Task: find the pressure that gives LaC2 (I4/mmm) a volume per atom of 15.121 Å³, within 0.050 Å³. The answer comes from LDA calculations done in CP2K. A run can be set up at 0, 2.5, 5, 7.5 and 10 GPa, but not at any other setting.

At 0 GPa, the first value is 16.230 Å³.

So far the result is too high. It is known that pressure lowers the volume per atom. This points to 2.5 GPa as the next setting, which gives 15.874 Å³.

A straight line through the last two runs reaches the target at about 7.8 GPa. The nearest available setting is 7.5 GPa, which gives 15.270 Å³.

The change was in the right direction but too small. Continuing to 10 GPa gives 15.008 Å³.

The target of 15.121 Å³ falls between two neighbouring settings, 7.5 GPa and 10 GPa. Neither result is close enough. The closer of the two is 10 GPa, which gives 15.008 Å³. Drawing a straight line between the results, the target corresponds to about 8.9 GPa.